The aim is to find, among 12 crystals of space group I-4m2, a crystal whose band gap is 4.8 eV within 0.2 eV. We calculate one candidate after another, using HSE06 in the unnamed plane-wave code. The geometries were not relaxed in this step, but earlier with r2SCAN. The table below lists the known mean atomic mass of each candidate.

```
candidate    mean atomic mass (u)
AlGa2In2N5                     47
Al2CuPSe2                      51
AlGa2In2Sb5                   100
SrZnAu5                       163
AlGa2In2P5                     55
GaIn4Sb5                      114
ZnGaCuIr                       98
BaMgAgGe2                      83
AlGa2In2As5                    77
Li2MgZrO4                      24
InAu2Pd                       154
FeSbO4                         40
```

To choose the next candidate, we rely on a trend seen in earlier results for crystals of space group I-4m2: a higher mean atomic mass mostly comes with a smaller band gap.

Starting with AlGa2In2As5, we get 1.1 eV.

That is too low, so next comes a crystal with a lower mean atomic mass: FeSbO4, whose mean atomic mass is 40 u. It gives 4.0 eV.

Drawing a straight line through the last two points, we expect the target at a mean atomic mass of roughly 30 u. Li2MgZrO4, with 24 u, is nearest among those left. Its result is 4.7 eV.

This is the crystal we were looking for, and the search ends here.